### Identifying a crystal with the required maximum zone-centre phonon frequency without LO shift among crystals of space group Pmm2

From a set of 15 crystals of space group Pmm2, a crystal with a maximum zone-centre phonon frequency without LO shift of 738.9 cm⁻¹ is sought, with a tolerance of 20.0 cm⁻¹. The maximum zone-centre phonon frequency without LO shift is computed for one candidate at a time using PET-OMat-S in UPET 0.3.1.

Earlier calculations provide the mean nearest-neighbour distance for every candidate, as summarised in the following table.

```
candidate,mean nearest-neighbour distance (Å)
BaTiH2S2,2.199
FeCoNi2B4,1.952
GaInBiAs,2.659
ZrTi3Si4,2.627
Sr2Al2GaGe,2.831
ZrHf4Ta3Si8,2.661
MnFe2CoNi8,2.476
CdPbTeSe,2.831
GaInSbN,2.241
InAg6Sn,2.932
Mg3AsP,2.626
Ti2TaNi6Pt3,2.602
Mn2Co2Ni3Pd,2.499
CoCu3,2.493
ScTiSb2O6,1.990
```

In earlier results for crystals of space group Pmm2, those with a larger mean nearest-neighbour distance have mostly shown a lower maximum zone-centre phonon frequency without LO shift. The search makes use of this relation when selecting candidates.

The first calculation is carried out for GaInSbN and yields a maximum zone-centre phonon frequency without LO shift of 525.9 cm⁻¹. As the result is too low, a candidate with a smaller mean nearest-neighbour distance is taken next. For ScTiSb2O6 (1.990 Å), the calculation gives 744.3 cm⁻¹. This crystal meets the criterion, and no further candidates need to be examined.